Here we search for the pressure that gives ScAl4BN6 (P3m1) a mean nearest-neighbour distance of 1.824 Å, with a tolerance of 0.001 Å, by running SevenNet-l3i5 calculations in SevenNet. Runs are available at 0, 1.5, 3 and 4.5 GPa and at no other settings.

To begin, we try 0 GPa. The result is 1.833 Å. The value so far is too high. We know that pressure usually brings the atoms closer together, so the next setting to try is 1.5 GPa. It gives 1.829 Å.

Drawing a straight line through the last two results, we expect the target near 3.4 GPa. We run at 3 GPa, the closest setting we can use, and get 1.824 Å. This is within the tolerance of the target, so the search ends here after three runs.

To close this part, the following table gathers all the runs in the order they were carried out.

```
pressure (GPa),mean nearest-neighbour distance (Å)
0,1.833
1.5,1.829
3,1.824
```